This search determines which of 12 crystals that contain caesium reaches a band gap of 6.66 eV within 0.30 eV. The band gap is obtained with r2SCAN+D3(BJ)-ATM in the unnamed plane-wave code, for one candidate per run.

The candidates and their volume per atom, as obtained in earlier calculations:

<table>
<tr><th>candidate</th><th>structure</th><th>volume per atom (Å³)</th></tr>
<tr><td>Cs4GeSnI12</td><td>R-3m</td><td>43.4</td></tr>
<tr><td>CsTaO3</td><td>cubic perovskite</td><td>13.8</td></tr>
<tr><td>CsKNb2O6</td><td>R3m</td><td>14.0</td></tr>
<tr><td>CsCd4P3</td><td>R-3m</td><td>25.9</td></tr>
<tr><td>Cs2SnF6</td><td>Fm-3m</td><td>21.0</td></tr>
<tr><td>CsCSN</td><td>Pnma</td><td>26.1</td></tr>
<tr><td>Cs4GeSnI7Cl5</td><td>P1</td><td>39.0</td></tr>
<tr><td>Cs2SiF6</td><td>Fm-3m</td><td>19.2</td></tr>
<tr><td>Cs4GeSnI11Cl</td><td>Cm</td><td>42.9</td></tr>
<tr><td>CsMgF3</td><td>cubic perovskite</td><td>14.6</td></tr>
<tr><td>Cs2SeBr6</td><td>Fm-3m</td><td>34.6</td></tr>
<tr><td>Cs2O</td><td>Pnnm</td><td>32.1</td></tr>
</table>

The choice is guided by earlier results for crystals that contain caesium: in these, the band gap is mostly smaller where the volume per atom is larger.

The search begins with CsCSN, which gives 4.74 eV.

To raise the result, Cs2SiF6 is chosen, whose volume per atom is smaller (19.2 Å³). Its value is 8.18 eV.

Linear estimate: target at volume per atom ≈ 22.2 Å³. Nearest remaining candidate: Cs2SnF6, volume per atom 21.0 Å³. Result: 6.81 eV.

This is the crystal that was looked for. No further candidates are examined.